At what pressure does MgSn3O4 (P4mm) reach a change in volume per atom of -10.0 %, to within 0.5 %? To find out, we run PBE+D3(BJ) calculations in VASP at several settings. The set of settings that can be run is fixed to 2, 4, 6 and 8 GPa.

Running at 6 GPa first, we obtain -13.1 %. That is too low, and one run does not tell us which way to go, so we try 2 GPa next. It gives -6.2 %. The last two results, joined by a straight line, point to about 4.2 GPa. Running at the nearest available setting, 4 GPa, gives -10.1 %. This is within the tolerance of the target, so the search stops here.